Calculations with PBE in Quantum ESPRESSO were run one candidate at a time to find which of 9 films that contain gallium gives a minimum direct gap of 1.7 eV within 0.1 eV. Values of mean nearest-neighbour distance for all candidates, taken from previous calculations, were as follows.

| candidate | crystal structure | film | mean nearest-neighbour distance (Å) |
|---|---|---|---|
| Ga3InO6(0001) | – | 9 Å, In at the surface | 1.934 |
| Ga5BiSb4(11-20) | R3m | 8.9 Å | 2.693 |
| AlGa2As2P(100) | Imm2 | 4.0 Å | 2.361 |
| Ga3SbAsP(11-20) | P3m1 | 8.2 Å | 2.456 |
| Al2Ga3P5(11-20) | R3m | 5.8 Å | 2.359 |
| AlGaO3(0001) | R-3 | 8.9 Å | 1.870 |
| Ga5AsP4(100) | Imm2 | 7.9 Å | 2.369 |
| Ga2AsP(11-20) | R3m | 6.0 Å | 2.396 |
| GaP(110) | zinc blende | 11.7 Å | 2.362 |

The candidates were ordered using a trend found in earlier results for films that contain gallium: those with a larger mean nearest-neighbour distance mostly had a smaller minimum direct gap.

Ga5BiSb4(11-20) was calculated first. Its minimum direct gap came out at 0.6 eV.

Too low. The next candidate, Ga2AsP(11-20), had a smaller mean nearest-neighbour distance (2.396 Å) and gave 0.7 eV.

With the result too low, the search moved to a smaller mean nearest-neighbour distance: Ga3InO6(0001) (1.934 Å), which gave 1.8 eV.

This crystal satisfied the criterion, and the search was closed.